This search looks for the share of As replaced by P at which the density of Ga2In2Sb3As (Cm) hits 5.49 g/cm³ to within 0.01 g/cm³, using r2SCAN as implemented in the unnamed code. Calculations can be done at 0, 33.3, 66.7 and 100 %, and at no other setting.

Starting point: 100 %, which gives 5.39 g/cm³. The first run sat at one end of the available range and came out too low, so only settings on one side remain. The next run uses 66.7 % and gives 5.44 g/cm³. From the last two runs, a straight line predicts the target at roughly 33 %. The nearest setting on offer is 33.3 %. It yields 5.49 g/cm³. That is within the tolerance, so the search ends here.